### A target ionisation energy among films that contain zinc

One at a time, 12 films that contain zinc are calculated with r2SCAN in VASP 6.6.1 until one has an ionisation energy of 7.7 eV, within 0.1 eV.

Earlier calculations give the band gap of each candidate, as listed below.

| candidate | crystal structure | film | band gap (eV) |
|---|---|---|---|
| Zn2TeSe(11-20) | R3m | 6.2 Å | 2.116 |
| Zn2CdO3(110) | I4/mmm | 9.0 Å | 0.809 |
| MgZn2CdS4(010) | Cm | 3.9 Å | 3.453 |
| ZnCd2Te3(100) | Imm2 | 8.9 Å | 1.966 |
| ZnF2(001) | rutile | 7.8 Å | 4.175 |
| Zn2CdS3(100) | Cmc2_1 | 11.9 Å | 2.720 |
| ZnAsS(010) | Pnma | 7.4 Å | 0.479 |
| MgZnTe2(11-20) | R3m | 6.6 Å | 2.303 |
| ZnBeCdSe3(11-20) | P3m1 | 5.9 Å | 2.473 |
| MgZn3Cd2O6(10-10) | P31m | 15.3 Å | 1.370 |
| ZnCdTeSe(11-20) | R3m | 6.4 Å | 1.952 |
| Zn2BeTeS2(010) | Imm2 | 7.8 Å | 1.929 |

Earlier results for films that contain zinc show that those with a larger band gap mostly have a higher ionisation energy. This guides the choice here, though the rule is drawn from films that contain zinc only. The first candidate is Zn2BeTeS2(010), with an ionisation energy of 5.0 eV. The result falls short. Choosing a larger band gap leads to ZnF2(001) (4.175 eV), which gives 7.7 eV. This is the crystal in question, and the search ends.